Calculations with PBEsol in VASP serve to find the thickness of a film with (001) faces that brings the density of states near the Fermi level of HfSi (Pnma) to 0.78 states/eV per atom, to within 0.01 states/eV per atom. Calculations are available only at 7.8, 10.4, 13 and 15.6 Å, so the answer must be chosen from these settings.

The search begins at 15.6 Å with a value of 0.55 states/eV per atom. The value from the first run, made at a limiting setting, falls below the target. The search therefore continues on the only side left, where 10.4 Å gives 0.62 states/eV per atom. Moving on in the same direction to 7.8 Å gives 0.78 states/eV per atom, since the previous step had not gone far enough. The target of 0.78 states/eV per atom is thereby reached within the tolerance, after three runs in total.

All runs discussed so far are collected in the following table in chronological order.

| thickness (Å) | DOS within 0.2 eV of the Fermi level (states/eV per atom) |
|---|---|
| 15.6 | 0.55 |
| 10.4 | 0.62 |
| 7.8 | 0.78 |